The task is to find the pressure that brings the mean nearest-neighbour distance of Nb2S5 (I4/mmm) to 2.29 Å, within 0.01 Å, using PBEsol in GPAW 26.7.0. Before guessing, remember that the setting can only be 0, 2, 4 and 6 GPa, because those are the runs we are able to do.

At 0 GPa, the first calculation comes out at 2.31 Å.

Here is the reasoning. The value is too high, and pressure usually brings the atoms closer together. Following that, we pick 2 GPa and get 2.29 Å. That is within the tolerance, so we stop.